Finding the biaxial strain in the (100) plane at which Si2GeO6 (C222) reaches a target minimum direct gap

At which biaxial strain in the (100) plane does the minimum direct gap of Si2GeO6 (C222) reach 4.58 eV, within 0.02 eV? This section answers the question with PBEsol calculations in GPAW. Calculations are available only at -1, 0, +1 and +2 %.

The initial run is made at 0 % and gives 4.68 eV. A value above the target after one run leaves the direction open, so the next run is placed at +2 %. The result is 4.44 eV.

From a linear estimate through the last two points, the target lies at about +0.8 %. The next run therefore uses +1 % and gives 4.57 eV. This meets the target 4.58 eV within the tolerance, and no further run is needed.